Task: find the strain along [110] under uniaxial stress at which the maximum zone-centre phonon frequency without LO shift of WO3 (ReO3 type) reaches 624.4 cm⁻¹, within 3.0 cm⁻¹. Each trial is a MACE-MPA-0 calculation in MACE 0.3.16. Keep in mind that calculations are possible at -3, -2, -1 and 0 % only.

At 0 %, the first run gives 575.7 cm⁻¹. Since the starting setting was an extreme one and its result came out too low, the search can only move in one direction. Trying -1 % gives 592.0 cm⁻¹. A straight line through the last two runs reaches the target at about -3.0 %. The nearest available setting is -3 %, which gives 625.9 cm⁻¹. This result lies within the tolerance, and the search ends here.